Which of 10 crystals that contain titanium has a formation energy of −2.5470 eV/atom, within 0.0700 eV/atom? We calculate the formation energy with PBE in GPAW, one candidate at a time. The next table collects the mean nearest-neighbour distance for each candidate, as found in earlier calculations.

```
candidate          mean nearest-neighbour distance (Å)
TiTaCN (P3m1)                                    2.212
TiTaAl6 (P4/mmm)                                 2.723
TiSnPb2O6 (Pmm2)                                 2.063
TiNbC (P3m1)                                     2.153
Ti2NbVSi8 (C222)                                 2.522
TiNbV2O8 (Cmm2)                                  1.921
TiTe (rock salt)                                 2.847
Ti2CdHg (Heusler)                                2.902
TiHI (P6_3/mmc)                                  2.152
TiAl2CoNi2 (P3m1)                                2.511
```

Earlier results on crystals that contain titanium point to a trend: where the mean nearest-neighbour distance is larger, the formation energy is mostly higher. This trend guides the choice.

1. We start with TiTe, whose formation energy comes out at −0.3399 eV/atom.
2. Since the value lies above the target, we move to a smaller mean nearest-neighbour distance and take TiNbV2O8, at 1.921 Å. It yields −2.5738 eV/atom.

After two runs, TiNbV2O8 reaches −2.5738 eV/atom and meets the target.